Which pressure brings the volume per atom of CaS (rock salt) to 22.742 Å³, within 0.050 Å³? Calculations with PBE+D3 in VASP 6.6.1 can answer this. No settings other than 0, 1, 2 and 3 GPa can be used for the runs.

At 1 GPa, the calculation gives 22.386 Å³. Because pressure lowers the volume per atom, and the current value is too low, the appropriate next step is 0 GPa. The run there gives 22.757 Å³. This agrees with 22.742 Å³ within the tolerance, so no further runs are needed.